A crystal of required effective hole mass, sought among crystals that contain zirconium

This entry seeks a crystal with an effective hole mass of 2.395 mₑ, within 0.060 mₑ, among 11 crystals that contain zirconium. Each candidate is calculated in turn with PBE, using GPAW.

The following table gives, for each candidate, the minimum direct gap as found in earlier calculations.

```
candidate	minimum direct gap (eV)
ZrTi2Pb3O9 (P4mm)	2.813
ZrHf3S8 (P-4m2)	0.758
Mg2ZrTiS6 (R3)	1.381
ZrO2 (Pbcn)	4.271
ZrSnPb2O6 (P4mm)	2.555
ZrHfGe2O8 (Cmm2)	2.290
ZrHfPb2O6 (I4/m)	2.299
ZrSO (half-Heusler)	1.575
ZrSi5N8 (R-3m)	1.574
ZrSnO3 (P4mm)	2.201
ZrTi5N4O6 (Cm)	1.734
```

For crystals that contain zirconium, earlier calculations indicate that the effective hole mass is mostly larger where the minimum direct gap is larger. The selection of candidates follows this trend.

The search begins with ZrSnO3, which gives 0.545 mₑ.

The result falls short of the target. The next candidate is therefore ZrO2, whose minimum direct gap is larger at 4.271 eV, and it yields 2.424 mₑ.

That result is within the tolerance, and this crystal is therefore the one sought.